You wanted to know at which biaxial strain in the (100) plane Zr2SiGeO8 (P-4m2) has a mean nearest-neighbour distance of 1.7168 Å, to within 0.0008 Å. I ran LDA in SIESTA 5.4.2 at several settings to find out. Keep in mind that the calculations can only be done at -1.5, 0, +1.5 and +3 %.

The run at 0 % came first, with 1.7212 Å. With the current value too high, and given that stretching a crystal usually moves its atoms apart, the sensible next step was −1.5 %. It produced 1.7166 Å. This lands close enough to the target of 1.7168 Å, and the search ended after two runs. Interpolating between the runs, exactly 1.7168 Å would be reached at about −1.43 %.